Matching a required density within a set of crystals of space group P3m1 that contain tellurium

This record covers a search among 15 crystals of space group P3m1 that contain tellurium for a density of 8.190 g/cm³ within 0.100 g/cm³. The density of each candidate was calculated individually, using rev-vdW-DF2 in VASP.

The table below gives the known mean atomic mass for every candidate.

| candidate | mean atomic mass (u) |
|---|---|
| MnGeBi2Te5 | 132 |
| WMo2Te6 | 127 |
| W3MoTe3Se5 | 119 |
| W4Te2Se3S3 | 110 |
| InGe2BiTe5 | 123 |
| VWTeSe3 | 100 |
| V2TeSeS2 | 62 |
| TaNbTe2S2 | 99 |
| Pt5Te3Se6S | 124 |
| W4Te3Se5 | 126 |
| Ge2SnTeSe2 | 92 |
| Nb4Te5Se3 | 104 |
| TaNbTe3S | 115 |
| ReMoTeSe3 | 108 |
| Pt2MoTe3Se3 | 123 |

The choice was guided by earlier results for crystals of space group P3m1 that contain tellurium, among which a higher mean atomic mass mostly went with a higher density. The initial candidate, VWTeSe3, yielded a density of 7.715 g/cm³. The value was below the target. ReMoTeSe3 followed, with a higher mean atomic mass of 108 u, and yielded 8.207 g/cm³. The result met the target of 8.190 g/cm³ within the tolerance, so this was the crystal being sought.